Which of these 11 crystals of three elements has a volume per atom of 12.93 Å³, within 0.30 Å³? Each candidate is calculated in turn, with PBEsol in Quantum ESPRESSO. Candidates and their known mean atomic mass:

```
candidate,structure,mean atomic mass (u)
BeHgS2,P3m1,68.4
B2AsP,Pm,31.9
Ti3Zn2O8,R-3m,31.0
TiMo2Si6,C222,45.4
TiPdGe2,Pmm2,74.9
GaSbN2,P3m1,54.9
GaInBi2,P3m1,150.6
Co3RuSi8,C2/m,41.9
NaLiO,P4/nmm,15.3
PdPt3As8,R-3,107.6
Ta2NbN3,P6_3/mmc,82.8
```

Earlier results for crystals of three elements show a trend. Those with a higher mean atomic mass mostly have a larger volume per atom. This guides the choice.

First candidate: TiMo2Si6, giving 13.40 Å³. The result is above the target. So the next pick is Co3RuSi8, with a lower mean atomic mass of 41.9 u. It gives 13.04 Å³. This crystal matches the target 12.93 Å³. The search stops after two runs.